**Selecting from films with (11-20) faces by ionisation energy**

The question is which of 12 films with (11-20) faces reaches an ionisation energy of 4.668 eV, within 0.050 eV. We answer it by calculating one candidate after the other with PBEsol+D3 in GPAW. We did not relax the structures with the same method: that step had already been done with r2SCAN.

The band gap of each candidate is known from earlier calculations and is listed below.

```
candidate          crystal structure   film  band gap (eV)
Al2InBP4(11-20)                 P3m1  7.5 Å           1.31
GaInP2(11-20)                   P3m1  6.0 Å           1.10
MgCd2Te2Se(11-20)               P3m1  4.5 Å           2.48
ZnHgTeSe(11-20)                  R3m  4.3 Å           1.93
AlP(11-20)                  wurtzite  9.7 Å           1.86
InAlSb2(11-20)                   R3m  9.0 Å           0.87
MgBeHgS3(11-20)                 P3m1  7.7 Å           1.94
NaInSe2(11-20)                  R-3m  9.9 Å           0.98
ZnHgTeS(11-20)                  P3m1  8.6 Å           1.21
MgSe(11-20)                 wurtzite  6.3 Å           2.78
Al2GaN3(11-20)                 P-3m1  8.7 Å           0.58
GaInS3(11-20)                    R3c  9.5 Å           1.03
```

To choose the next candidate, we use a trend seen in earlier results for films with (11-20) faces: where the band gap is larger, the ionisation energy is mostly higher as well. The first candidate is MgCd2Te2Se(11-20), and its ionisation energy comes out as 5.705 eV. The result is above the target. We therefore try GaInP2(11-20), with a smaller band gap of 1.10 eV, and obtain 5.565 eV. The value lies above the target. Moving to a smaller band gap, we calculate Al2GaN3(11-20), whose band gap is 0.58 eV, and get 4.700 eV. That is close enough to the target of 4.668 eV, so this crystal is our answer.